The question is at which strain along [100] under uniaxial stress the volume per atom of HfTi3Si4 (Pm) reaches 14.99 Å³, within 0.02 Å³. I answer it with PBEsol calculations in VASP 6.6.1. I can run the calculations at -4.5, -3, -1.5 and 0 % and at no other settings.

Starting at 0 %, I get a value of 15.10 Å³.

So far the value comes out too high. I choose -3 % next because stretching a crystal usually gives it more volume, and it gives 14.86 Å³.

Drawing a straight line through the last two results, I expect the target near -1.4 %. I run the nearest available setting, -1.5 %, and get 14.98 Å³.

That result is close enough to 14.99 Å³, and the search ends after three runs.

For reference, this table collects every run from the text above, in the order in which I ran them.

```
strain (%)  volume per atom (Å³)
0                          15.10
-3                         14.86
-1.5                       14.98
```